Reaching a target volume per atom in ZnHgSeS (R3m) by adjusting the pressure

We seek the pressure at which ZnHgSeS (R3m) has a volume per atom of 23.94 Å³, to within 0.10 Å³. The answer comes from PBE calculations run in GPAW. Runs can be carried out at 0, 1, 2 and 4 GPa, and at no other setting.

The search begins at 0 GPa, which yields 25.10 Å³. Because pressure lowers the volume per atom, the search can respond to a value that is too high in a definite way. It continues with 2 GPa. That run gives 24.21 Å³. The right direction is now known, but more is needed. The next run at 4 GPa gives 23.47 Å³. The settings 2 GPa and 4 GPa are neighbours, and their results enclose the target of 23.94 Å³. Both fall outside the tolerance. Of the two, 2 GPa is closer, with 24.21 Å³. The target would be reached at about 2.7 GPa on a straight line between them.